The question is which of 10 crystals that contain sulfur reaches a minimum direct gap of 1.567 eV, within 0.070 eV. We answer it by calculating one candidate after the other with AM05 in Quantum ESPRESSO. The atomic positions and cell shapes come from an earlier relaxation with PBEsol.

We start from the mean atomic mass of the candidates, known in advance and given in the following table.

```
candidate	mean atomic mass (u)
Zn4TeS3 (P3m1)	61
InTlS2 (P6_3/mmc)	96
Mg3ZnS4 (R-3m)	33
CaSO4 (Cmcm)	23
ZnCdSeS (P3m1)	72
Zn5Se4S (R3m)	67
Zn2CdHgS4 (P3m1)	72
CdZnS2 (R3m)	60
Mg2TeS (P6_3mc)	52
Zn2TeS (P6_3mc)	73
```

To choose the next candidate, we use a trend seen in earlier results for crystals that contain sulfur: where the mean atomic mass is higher, the minimum direct gap is mostly smaller.

First we calculate Zn2TeS and find 0.319 eV. The result is below the target. We therefore try CdZnS2, with a lower mean atomic mass of 60 u, and obtain 1.307 eV. This is too low, so we turn to a crystal with a lower mean atomic mass: Mg2TeS, whose mean atomic mass is 52 u. It gives 1.576 eV. This is the crystal we were looking for, and the search ends here after three runs.